## Adjusting share of Sn replaced by Pb to reach a target film height for SnSe (single layer)

Which share of Sn replaced by Pb gives SnSe (single layer) a film height of 2.78 Å, within 0.01 Å? Each run is a PBEsol calculation in the unnamed plane-wave code. Runs are limited to 0, 25, 50, 75 and 100 %.

Initial setting 75 % gives 2.84 Å. This is too high, but one point gives no direction. Trying 100 %, which gives 2.85 Å. The step went the wrong way, so the next run is at 50 %. Result: 2.82 Å. The last step moved toward the target but fell short, so 25 % is next. It gives 2.78 Å. This is within the tolerance, so the search ends.

All runs described above are listed below in the order in which they were made.

| share replaced (%) | height (Å) |
|---|---|
| 75 | 2.84 |
| 100 | 2.85 |
| 50 | 2.82 |
| 25 | 2.78 |